At which share of Ru replaced by Ge does TiRu3O8 (Immm) reach a density of 5.45 g/cm³, within 0.04 g/cm³? This is answered with PBE calculations in VASP. Only the settings 0, 33.3, 66.7 and 100 % are available for calculation.

A first calculation at 66.7 % gives 5.66 g/cm³. The value is too high. The direction is not yet known, so a further run is made at 100 %. It yields 5.44 g/cm³. The deviation from 5.45 g/cm³ is within the tolerance. In total, the search took two runs.